**Which of the crystals with the bcc structure has the wanted bulk modulus**

Which of 11 crystals with the bcc structure has a bulk modulus of 184.99 GPa, within 10.00 GPa? We calculate the bulk modulus one candidate at a time with PET-OMat-S in UPET 0.3.1.

From earlier calculations we already know the volume per atom of every candidate. The table collects these values.

| candidate | volume per atom (Å³) |
|---|---|
| W | 16.2 |
| Fe | 11.4 |
| Sb | 27.3 |
| Na | 36.9 |
| Li | 20.2 |
| K | 72.9 |
| Ta | 18.2 |
| Cr | 11.6 |
| Sr | 53.8 |
| Mo | 15.8 |
| V | 13.4 |

Earlier results for crystals with the bcc structure show that those with a larger volume per atom mostly have a lower bulk modulus. We use this to guide the choice. First we compute W and find a bulk modulus of 293.00 GPa. We need a larger volume per atom and take Na, with 36.9 Å³. It returns 7.94 GPa. A linear estimate from the last two results suggests a volume per atom of roughly 24.0 Å³. The closest remaining candidate is Sb (27.3 Å³), which yields 61.59 GPa. The result falls short of the target. Next comes Ta, whose volume per atom is smaller at 18.2 Å³, and it yields 187.34 GPa. This meets the target 184.99 GPa, so this crystal is the one we look for. The search ends after four runs.